**Target mean nearest-neighbour distance among crystals of space group P4/mmm**

The aim is to find, among 16 crystals of space group P4/mmm, one with a mean nearest-neighbour distance of 2.1236 Å (tolerance 0.0300 Å). Candidates are calculated one by one using LDA in SIESTA 5.4.2. Known values of mean atomic mass for all candidates:

| candidate | mean atomic mass (u) |
|---|---|
| ScHfCu2 | 87.63 |
| Zr2PC | 56.36 |
| NiCu2Ag | 73.41 |
| Pd4SiGe | 87.73 |
| W2MoO9 | 50.64 |
| CuPbS2 | 83.72 |
| Cd2SO | 68.22 |
| CuPbTe2 | 131.49 |
| ScTiN2 | 30.21 |
| Al4CuIr | 60.62 |
| Na2TaNbO6 | 41.58 |
| Ni4CuAgSn2 | 80.45 |
| CuPbSe2 | 107.17 |
| BaZr2PbO6 | 62.30 |
| Cs2TaNbO6 | 63.57 |
| HfTaC2 | 95.87 |

The choice was guided by earlier results for crystals of space group P4/mmm: where the mean atomic mass is higher, the mean nearest-neighbour distance is mostly larger as well.

Starting with Al4CuIr, the calculated mean nearest-neighbour distance is 2.4989 Å. Too high. Moving to a lower mean atomic mass, the search takes ScTiN2, at 30.21 u, which returns 2.1438 Å. As this is close enough to the target of 2.1236 Å, no further crystals were examined.